I had 9 crystals of two elements and wanted one with an elastic constant C44 of 151.91 GPa, give or take 2.00 GPa. Using vdW-DF-cx in VASP, I calculated the elastic constant C44 for one candidate after another. Here is the mean nearest-neighbour distance of each candidate, as found in earlier calculations.

| candidate | structure | mean nearest-neighbour distance (Å) |
|---|---|---|
| NaIn3 | Cu3Au type | 3.289 |
| LaAl2 | cubic Laves | 3.024 |
| LaIn3 | Cu3Au type | 3.336 |
| FePd | CsCl type | 2.602 |
| MoSb | CsCl type | 2.853 |
| GaN | zinc blende | 1.951 |
| ZrRu | CsCl type | 2.804 |
| CdO | rock salt | 2.358 |
| GaAs | zinc blende | 2.459 |

Among crystals of two elements, earlier results suggest that a larger mean nearest-neighbour distance mostly goes with a lower elastic constant C44. That gave me a way to choose.

I began with FePd and got 80.47 GPa. Falling short of the target, I turned to a crystal with a smaller mean nearest-neighbour distance, GaN at 1.951 Å. It gives 151.36 GPa. With this, the search is over: this crystal is the one I was after.